Among 10 films that contain aluminium, we look for an electron affinity of 4.6 eV with a tolerance of 0.1 eV. The electron affinity of each candidate is calculated with PBEsol+D3 in GPAW, one at a time. Before these calculations, the structures had been relaxed with r2SCAN, which is a different method. The table below lists the band gap for each candidate. These values come from earlier calculations.

\begin{tabular}{lrrr}
\hline
candidate & crystal structure & film & band gap (eV) \\
\hline
Al2InBP4(11-20) & P3m1 & 7.5 Å & 1.312 \\
Al2GaN3(11-20) & P-3m1 & 8.7 Å & 0.582 \\
AlP(10-10) & wurtzite & 10.0 Å & 1.763 \\
AlGa4Sb5(100) & Imm2 & 4.3 Å & 1.048 \\
AlN(10-10) & wurtzite & 16.2 Å & 2.810 \\
Al2GaAs3(11-20) & P3m1 & 4.0 Å & 1.872 \\
AlSb(110) & zinc blende & 13.2 Å & 0.698 \\
MgAl2C2(10-11) & P-3m1 & 7.9 Å & 1.490 \\
AlGa4As4P(100) & Imm2 & 6.0 Å & 0.337 \\
GaAlN2(010) & Cm & 7.9 Å & 2.225 \\
\hline
\end{tabular}

Earlier results for films that contain aluminium show that those with a larger band gap mostly have a smaller electron affinity. This rule guides the choice of the next candidate.

Candidate 1 is AlGa4Sb5(100), with a calculated electron affinity of 3.9 eV. Too low. Following the rule of thumb, we pick AlGa4As4P(100), with a smaller band gap of 0.337 eV. The result is 4.8 eV. Linear estimate from the last two results: band gap about 0.495 eV. The nearest remaining candidate, Al2GaN3(11-20) at 0.582 eV, gives 4.1 eV. The search stops after three runs without a result. According to the results so far and the guiding rule, the band gap of the wanted crystal should lie between 0.337 eV and 0.582 eV. No candidate left untried lies within this interval. The closest value came from AlGa4As4P(100): 4.8 eV.